Which of 14 crystals that contain aluminium has a band gap of 1.56 eV, within 0.10 eV? The band gap is calculated with vdW-DF-C09 in SIESTA, one candidate at a time.

Known beforehand for all candidates is the mean atomic mass, given here:

```
candidate        structure  mean atomic mass (u)
BaZrAl4Si3Ge            Pm                  49.3
Al2Se3               P-3m1                  58.2
Al6CuPt3Rh2           Cmmm                  84.7
AlBN2                  R3m                  16.5
AlP            zinc blende                  29.0
MnAlNi2            Heusler                  49.8
Al2TeSe             P6_3mc                  65.1
Al8CoNiRh2Ru4         Cmmm                  59.0
YAl3N4                  Cm                  28.2
AlGa4P5                R3m                  46.1
AlBiO3                 R3c                  56.8
La2Al4Cu3Ag3          Amm2                  75.0
AlBAsN               P-6m2                  31.7
Al4Cu2AsPSe4          C222                  54.7
```

Earlier results for crystals that contain aluminium show that those with a higher mean atomic mass mostly have a smaller band gap. This guides the choice of candidates. The first candidate is YAl3N4. Its band gap comes out as 2.43 eV. Too high. A crystal with a higher mean atomic mass is chosen, AlGa4P5 (46.1 u), and gives 1.53 eV. The crystal meets the criterion, so no further candidate is needed. Total: two runs.